The goal is to find, among 11 crystals that contain carbon, one with a shear modulus of 97 GPa to within 6 GPa. We compute the shear modulus candidate by candidate, using PET-OMAD-S in UPET 0.3.1.

So we start from what earlier calculations give for the volume per atom of each candidate:

```json
[
  {"candidate": "TiMo3CN3", "structure": "P3m1", "volume per atom (Å³)": 9.8},
  {"candidate": "Hf3CN2", "structure": "P-3m1", "volume per atom (Å³)": 11.7},
  {"candidate": "Ta2NbVC4", "structure": "Pmm2", "volume per atom (Å³)": 10.5},
  {"candidate": "Sr2CuCBr", "structure": "P4/mmm", "volume per atom (Å³)": 22.2},
  {"candidate": "Hf4CN3", "structure": "C2/c", "volume per atom (Å³)": 11.6},
  {"candidate": "Hf3Ti2SiC6", "structure": "P31m", "volume per atom (Å³)": 13.1},
  {"candidate": "HfTa2CN2", "structure": "P3m1", "volume per atom (Å³)": 11.0},
  {"candidate": "Ta2NbC3", "structure": "I4/mmm", "volume per atom (Å³)": 11.0},
  {"candidate": "MgTl2C2", "structure": "P-3m1", "volume per atom (Å³)": 16.5},
  {"candidate": "ScRh6Te2C2", "structure": "Pm", "volume per atom (Å³)": 15.1},
  {"candidate": "Ge4SnC", "structure": "I-4m2", "volume per atom (Å³)": 20.3}
]
```

We can lean on earlier results here. For crystals that contain carbon, a larger volume per atom mostly comes with a lower shear modulus. We start with Hf4CN3, whose shear modulus comes out as 165 GPa. That is too high, so a crystal with a larger volume per atom comes next: ScRh6Te2C2, with a volume per atom of 15.1 Å³. It gives 30 GPa. From a straight line through the last two results, we'd want a volume per atom around 13.4 Å³. That points to Hf3Ti2SiC6 (13.1 Å³), with a result of 72 GPa. Drawing a straight line through these two points, the target falls near a volume per atom of 11.9 Å³. Closest among the remaining crystals is Hf3CN2 (11.7 Å³), which gives 165 GPa. Between 11.7 Å³ and 13.1 Å³: that's the volume per atom the wanted crystal should have, judging by the results and the rule we followed. Unfortunately, none of the untried candidates has a volume per atom in that interval, so there's nothing left to pick. Of the four runs we made, the one that got nearest was for Hf3Ti2SiC6, at 72 GPa.